A crystal with an effective electron mass of 0.51 mₑ, within 0.02 mₑ, was searched for among 11 crystals of space group P3m1. To this end, the effective electron mass was computed with CP2K, using PBE, for one candidate at a time. The minimum direct gap of each candidate, as known from earlier calculations, is listed in the following table.

<table>
<tr><th>candidate</th><th>minimum direct gap (eV)</th></tr>
<tr><td>Al2InSb3</td><td>0.4</td></tr>
<tr><td>MgZn2Sn3O6</td><td>0.8</td></tr>
<tr><td>Zn2Cd2SeS3</td><td>1.1</td></tr>
<tr><td>Al2InAs3</td><td>0.6</td></tr>
<tr><td>MgCd7Se8</td><td>0.6</td></tr>
<tr><td>Al2InP3</td><td>1.7</td></tr>
<tr><td>La2YAlO6</td><td>3.0</td></tr>
<tr><td>B3SbAsP</td><td>1.4</td></tr>
<tr><td>Sr2SbCl</td><td>1.3</td></tr>
<tr><td>ZnHgS2</td><td>0.4</td></tr>
<tr><td>YScN2</td><td>2.1</td></tr>
</table>

For crystals of space group P3m1, earlier results indicate that the effective electron mass is mostly larger when the minimum direct gap is larger. This relation was applied in selecting the candidates. Initially, YScN2 was calculated, and its effective electron mass was found to be 0.74 mₑ. As the value was too high, B3SbAsP was taken next because of its smaller minimum direct gap of 1.4 eV. A value of 0.31 mₑ was obtained. Fitting a straight line to the last two results pointed to a minimum direct gap of about 1.7 eV. Next was Al2InP3, with 1.7 eV, the nearest available. Result: 0.36 mₑ. The search did not yield the wanted crystal. According to the rule followed and the results collected, its minimum direct gap should lie between 1.7 eV and 2.1 eV. No candidate that remains untried has a minimum direct gap in this interval. The closest result was obtained for Al2InP3, for which 0.36 mₑ was computed.